Calculations with PBE in VASP 6.6.1 are used to find the biaxial strain in the (001) plane at which the strain normal to the plane of FeNi2Ge (P4/mmm) matches 1.99 %, with a tolerance of 0.20 %. Runs were possible at -2, -1, +1 and +2 % only, and the discussion below is confined to these settings.

As a starting point, the calculation at +2 % gives -1.91 %. At -1 %, the calculation gives 0.96 %. This setting was selected because the preceding value was too low and because a crystal that is stretched in a plane usually gets thinner across it. From the last two runs, a linear estimate gives about -2.1 %. Of the available settings, -2 % lies closest, and it yields 1.92 %. The deviation from the target is within the tolerance. The search is accordingly complete after three runs.

The runs described above are collected in the table below, in the order in which they were carried out.

```
strain (%)  normal strain (%)
2                       -1.91
-1                       0.96
-2                       1.92
```